**Search over thickness of a film with (10-10) faces for a set work function in TiMoN2 (P-3m1)**

Question: which thickness of a film with (10-10) faces brings the work function of TiMoN2 (P-3m1) to 4.336 eV, within 0.030 eV? Method: r2SCAN+SOC in the unnamed code. PBEsol was used for the preceding structure relaxation. Calculations can be run at 4.9, 7.4, 9.8 and 12.3 Å and at no other settings.

At 9.8 Å, the first result is 4.186 eV. The result is too low. With only one point, the direction is unknown. A second run at 4.9 Å gives 4.320 eV. The result meets the target within the tolerance. No further runs are needed.